The question here is which of 12 sheets that contain phosphorus has an electron affinity of 3.466 eV, within 0.040 eV. The electron affinity is calculated with PBE+D3(BJ) in Quantum ESPRESSO, one candidate at a time.

From earlier calculations, the band gap of each candidate is already known. Here they are:

| candidate | form | band gap (eV) |
|---|---|---|
| Zn2PCl | single layer | 0.18 |
| BP | single layer | 0.89 |
| Al2PCl | single layer | 0.66 |
| InCuP2Se6 | single layer | 0.60 |
| P2S3 | single layer | 2.20 |
| P2Se3 | 3 layers | 1.52 |
| SiP | 2 layers | 1.44 |
| SiGeP2 | single layer | 1.59 |
| ZnPS3 | 3 layers | 2.10 |
| AlB3P2N2 | single layer | 1.67 |
| LiPH2O2 | single layer | 5.39 |
| GeP | 3 layers | 0.55 |

The choice was guided by earlier results for sheets that contain phosphorus, where those with a larger band gap mostly had a smaller electron affinity.

1. The first calculation, for InCuP2Se6, gave 4.389 eV.
2. Too high, so the search moved to a larger band gap. The next candidate, AlB3P2N2 with 1.67 eV, gave 3.642 eV.
3. From the two latest results, a straight line suggests a band gap of roughly 1.92 eV. Among the remaining candidates, ZnPS3 is closest with 2.10 eV. Its result was 3.907 eV.
4. Here the rule of thumb failed: ZnPS3 moved the result away from the target. Other things besides the band gap play a part, and the search went on. Since the result is above the target, I moved to a larger band gap and took P2S3 (2.20 eV), which gave 3.446 eV.

Since that is close enough to 3.466 eV, this crystal is the one the search was meant to find, and the search ends after four runs.